The question here is which of 14 crystals that contain sulfur has a minimum direct gap of 1.5 eV, within 0.1 eV, with the minimum direct gap calculated for one candidate at a time at the RPBE level in GPAW. All crystals were first relaxed at the PBEsol level, and these structures were then used throughout.

The mean atomic mass of every candidate is already known and is listed in the following table.

```
candidate     structure  mean atomic mass (u)
Mg3Zn3Se2S4          Cm                  46.3
ZrHf3S8           P-42m                  73.6
CdHgS2              R3m                  94.3
Mg2TeS             P3m1                  52.1
CdZnS2              R3m                  60.5
In2Au2S3O3           C2                  76.8
BiSbTe2S             Cm                 123.6
CaLiAgS2          I-4m2                  43.8
RuSbS            P2_1/c                  85.0
LiSbS2             R-3m                  48.2
ZnPb3Se2S2         P3m1                 113.6
SbAsTe2S             Cm                  96.8
ZrSO              P2_13                  46.4
Ge2Pb4TeSe4S       Amm2                 120.8
```

Since earlier results for crystals that contain sulfur show that those with a higher mean atomic mass mostly have a smaller minimum direct gap, the mean atomic mass of each candidate offered a guide to where its minimum direct gap would lie. Beginning with Mg2TeS, one obtains a minimum direct gap of 1.7 eV. Because the last value is too high, CdZnS2 is chosen next for its higher mean atomic mass of 60.5 u, yielding 1.6 eV. This crystal is therefore the one that was sought, and the search ended there.